# Selection among crystals of space group Pnma that contain silicon of a crystal with a prescribed heat capacity at 300 K

It is asked which of 12 crystals of space group Pnma that contain silicon has a heat capacity at 300 K of 24.1 J/(K·mol of atoms), within 0.1 J/(K·mol of atoms). The heat capacity at 300 K is calculated with PET-OMAD-S in UPET 0.3.1 for one candidate at a time.

Values of the volume per atom are available from earlier calculations for all candidates and are summarised in the following table.

| candidate | volume per atom (Å³) |
|---|---|
| ZrPdSi | 16.065 |
| LaSi | 24.784 |
| TiPtSi | 14.537 |
| HfPtSi | 15.783 |
| Ca2Si | 26.515 |
| HfPdSi | 15.774 |
| PdSi | 14.527 |
| HfRuSi | 15.465 |
| NbPdSi | 14.786 |
| HfFeSi | 14.143 |
| ZrNiSi | 14.589 |
| TiCoSi | 12.629 |

Earlier results for crystals of space group Pnma that contain silicon show that those with a larger volume per atom mostly have a higher heat capacity at 300 K. This is used to guide the choice of candidates.

1. The search begins with ZrNiSi, and its heat capacity at 300 K is found to be 22.5 J/(K·mol of atoms).
2. Since the value falls short of the target, a candidate with a larger volume per atom is chosen, namely LaSi (24.784 Å³). The calculation yields 23.9 J/(K·mol of atoms).
3. If the last two results are joined by a straight line, the target corresponds to a volume per atom of about 26.240 Å³. Among the remaining crystals, Ca2Si, at 26.515 Å³, lies nearest. It yields 24.0 J/(K·mol of atoms).

The result lies within the tolerance of the target, so this is the crystal that was looked for, and the search is concluded after three runs.